Among 11 crystals that contain gallium, the one with a mean nearest-neighbour distance of 2.00 Å, within 0.03 Å, was sought. The mean nearest-neighbour distance was calculated for one candidate at a time at the PBE level with CP2K 2026.2. The following table gives the known mean atomic mass for each candidate.

| candidate | mean atomic mass (u) |
|---|---|
| GaSb (zinc blende) | 95.74 |
| Ga2B3As2N3 (Cm) | 36.37 |
| Lu2Ga2SbAsP2 (Pmm2) | 93.50 |
| AlGa3Sb2As2 (R3m) | 78.69 |
| AlGa2N3 (Cm) | 34.74 |
| AlGa3Bi2As2 (Cm) | 100.49 |
| AlGa2Bi2N5 (I-4m2) | 65.44 |
| GaFe3N (Pm-3m) | 50.25 |
| Ga2In2SbP3 (Cmm2) | 72.97 |
| Ga2InN3 (P3m1) | 49.38 |
| Ga2InN3 (I-4m2) | 49.38 |

For crystals that contain gallium, earlier results indicate that the mean nearest-neighbour distance is mostly larger when the mean atomic mass is higher. This relation was applied in selecting the candidates.

1. For Ga2B3As2N3, the first candidate, the mean nearest-neighbour distance was calculated as 1.75 Å.
2. As the value was too low, GaFe3N was taken next because of its higher mean atomic mass of 50.25 u. A value of 2.06 Å was obtained.
3. The result lay above the target. Accordingly, a candidate with a lower mean atomic mass was selected, namely Ga2InN3 (P3m1) (49.38 u), which gave 2.00 Å.

With this value, the crystal sought was found, and no further candidates were examined.